Selecting a crystal by minimum direct gap among crystals that contain cadmium

This search looks among 12 crystals that contain cadmium for a minimum direct gap of 1.602 eV, within 0.070 eV, calculating one candidate at a time with PBEsol in Quantum ESPRESSO. Earlier calculations give the mean nearest-neighbour distance for each candidate, as listed below.

```
candidate          mean nearest-neighbour distance (Å)
Cd6Se5S (P3m1)                                  2.6071
CdHgO2 (R-3m)                                   2.0560
MgCd4Se5 (I-4m2)                                2.6168
MgCdO2 (Pmmn)                                   2.1474
CaZn2Cd3S6 (P3m1)                               2.4351
Li2CdGeO4 (C2/m)                                1.9791
CdPO3 (R3)                                      1.6929
CsCdI2Br (Pmmm)                                 3.0826
BeCd3SeS3 (R3m)                                 2.2942
MgCd2S3 (Immm)                                  2.6406
MgAl4CdO8 (F-43m)                               1.9450
Zn3CdTe4 (Cm)                                   2.6507
```

Among crystals that contain cadmium, a larger mean nearest-neighbour distance has mostly gone with a smaller minimum direct gap in earlier results. The search uses this as a guide.

1. First, Li2CdGeO4 is calculated, giving 2.176 eV.
2. BeCd3SeS3 follows, as its mean nearest-neighbour distance of 2.2942 Å is larger and the last result was too high. The result is 1.456 eV.
3. From a linear estimate through the last two results, the target lies near a mean nearest-neighbour distance of 2.2303 Å. The closest remaining candidate is MgCdO2, at 2.1474 Å, giving 1.594 eV.

This matches the target of 1.602 eV within the tolerance, and after three runs the crystal sought has been found.